**Selection of a crystal from films that contain indium for a set surface energy**

Among 11 films that contain indium, a crystal with a surface energy of 1.4 J/m², to within 0.1 J/m², was sought. Candidates were calculated one after another with PBEsol, using VASP 6.6.1. The table below gives the mean nearest-neighbour distance of every candidate, as known from previous calculations.

\begin{tabular}{lrrr}
\hline
candidate & crystal structure & film & mean nearest-neighbour distance (Å) \\
\hline
InBAsP(100) & Pmn2\_1 & 3.7 Å & 2.07 \\
In2SbP(11-20) & P3m1 & 4.4 Å & 2.56 \\
InNi2Bi(100) & Pmn2\_1 & 4.0 Å & 2.50 \\
Ga3In2As5(010) & Cm & 4.1 Å & 2.44 \\
LiInO2(11-20) & R-3m & 6.4 Å & 1.99 \\
Al2InP3(11-20) & P3m1 & 4.0 Å & 2.33 \\
Sc2AlIn2N5(010) & Imm2 & 6.8 Å & 2.18 \\
AlIn2Sb2P(11-20) & P3m1 & 4.4 Å & 2.56 \\
ScInO3(001) & C2/m & 13.1 Å & 2.08 \\
InBSb2(11-20) & P3m1 & 6.1 Å & 2.29 \\
ScInCu2O4(010) & C2/m & 4.9 Å & 1.87 \\
\hline
\end{tabular}

For films that contain indium, previous results indicated that the mean nearest-neighbour distance and the surface energy mostly moved in opposite directions, those with a larger mean nearest-neighbour distance having a lower surface energy. This informed the selection.

For Ga3In2As5(010), the first candidate, the calculated surface energy was 0.5 J/m².

Being too low, the result led to the choice of LiInO2(11-20), a crystal with a smaller mean nearest-neighbour distance of 1.99 Å, which yielded 1.4 J/m².

This crystal matched the target of 1.4 J/m², and the search ended after two runs.